Candidates are 11 films that contain oxygen. Want work function at 4.438 eV, within 0.100 eV. PBEsol in the unnamed code, one at a time. Each candidate already has a calculated mean nearest-neighbour distance. The values are below.

| candidate | crystal structure | film | mean nearest-neighbour distance (Å) |
|---|---|---|---|
| VO2(110) | P4_2/mnm | 12.8 Å | 1.829 |
| TiWO4(010) | Cmmm | 13.7 Å | 1.941 |
| Ba2Cu3O5(100) | Cmmm | 5.9 Å | 2.013 |
| Ba2LuCu3O6(101) | P4/mmm | 7.2 Å | 2.005 |
| NbNiO4(010) | P2/c | 10.9 Å | 1.881 |
| IrO2(110) | I4_1/amd | 8.2 Å | 1.921 |
| BaSrVO4(001) | – | 13 Å, Ba at the surface | 2.108 |
| RuO2(001) | rutile | 15.5 Å | 1.906 |
| CrCo2Pd3O6(010) | C2/m | 12.8 Å | 1.904 |
| HfSO(100) | – | 7 Å, S at the surface | 2.165 |
| CrAg2O2(10-10) | P-3m1 | 7.6 Å | 2.034 |

Earlier results on films that contain oxygen: as the mean nearest-neighbour distance rises, the work function mostly falls. A larger mean nearest-neighbour distance usually means a smaller work function. This guides which candidate to try.

Began with BaSrVO4(001), which gives 1.107 eV. Under target, so smaller mean nearest-neighbour distance next. Candidate CrCo2Pd3O6(010), mean nearest-neighbour distance 1.904 Å. Result: 4.612 eV. From the last two results, a straight line points to a mean nearest-neighbour distance of about 1.914 Å. Ran IrO2(110) (1.921 Å): 6.157 eV. IrO2(110) moved away from the target, against the rule of thumb. So mean nearest-neighbour distance is not all that counts. Search continues. Over target, so larger mean nearest-neighbour distance next. Candidate CrAg2O2(10-10), mean nearest-neighbour distance 2.034 Å. Result: 4.485 eV. The crystal we looked for is found. The search ends.